Crystals that contain sulfur screened for a wanted density

We searched 13 crystals that contain sulfur for one with a density of 4.65 g/cm³, within 0.08 g/cm³. Each candidate was calculated in turn with PET-OMAD-S in UPET 0.3.1. Below, the candidates are listed with their known mean atomic mass.

```
candidate          mean atomic mass (u)
Ba4Zr3HfS12 (P-1)                  69.3
Na2Ag4S3 (C2/m)                    63.7
Be4TeS3 (P-43m)                    32.5
Cd4SnSeS4 (I-4m2)                  77.6
Zn2SeS (F-43m)                     60.4
Ba2TeS (P4/mmm)                   108.6
ZrHfTi2S8 (C2/m)                   51.8
NaAg2SbS4 (I-42m)                  61.1
NaInS2 (I-42d)                     50.5
BeHgS2 (P4/mmm)                    68.4
MgAl3InCdS8 (R3m)                  42.1
Zn3CdTeS3 (P3m1)                   66.5
Zn5TeS4 (I-4m2)                    58.3
```

We guided the choice by a trend seen in earlier results for crystals that contain sulfur. Those with a higher mean atomic mass mostly show a higher density.

For BeHgS2, the first candidate, the density is 6.73 g/cm³. The result exceeds the target. Be4TeS3, with its lower mean atomic mass of 32.5 u, gives 3.36 g/cm³. A straight line through the last two results points to a mean atomic mass near 46.2 u. The nearest candidate left is MgAl3InCdS8 (42.1 u), and it gives 3.53 g/cm³. The result falls short of the target. Na2Ag4S3, with its higher mean atomic mass of 63.7 u, gives 5.40 g/cm³. A straight line through the last two results puts the target at a mean atomic mass of about 55.0 u. Of the remaining candidates, ZrHfTi2S8 comes nearest (51.8 u). It gives 4.22 g/cm³. The linear estimate for the mean atomic mass is 56.1 u. Among those left, Zn5TeS4 is closest, at 58.3 u. Its value is 4.65 g/cm³. It is therefore the crystal we were looking for. The search took six runs.